### Which of the crystals of space group Fmmm has the formation energy we want

We search 15 crystals of space group Fmmm for a formation energy of -0.547 eV/atom, within 0.050 eV/atom, calculating one candidate at a time with r2SCAN in VASP 6.6.1. From earlier calculations we already have the mean nearest-neighbour distance of each candidate, and we put them in a table.

| candidate | mean nearest-neighbour distance (Å) |
|---|---|
| Cs2Pd2PtSe4 | 2.7696 |
| Cs2PdPt2Se4 | 2.7516 |
| Cs2Pd2PtS4 | 2.6557 |
| AgW2 | 2.7140 |
| AgSnPb | 3.0109 |
| Ti4Si3Ge | 2.6300 |
| GaInTeSe | 2.7042 |
| Ti4Si3C | 2.4830 |
| HfTi7Si8 | 2.6234 |
| Al2Cl3F3 | 2.0003 |
| GaAuTeS | 2.7379 |
| InRu2Pb3 | 2.8306 |
| TaMo2 | 2.7197 |
| GaInTeS | 2.7914 |
| Ta2Ag | 2.8056 |

If we look at earlier results for crystals of space group Fmmm, a larger mean nearest-neighbour distance mostly comes with a higher formation energy. We choose the next candidate with that in mind.

We begin with InRu2Pb3 and get 0.313 eV/atom. Too high. We move to a smaller mean nearest-neighbour distance and take HfTi7Si8, whose mean nearest-neighbour distance is 2.6234 Å. It gives -0.512 eV/atom. Here we find it: this is the crystal we are after.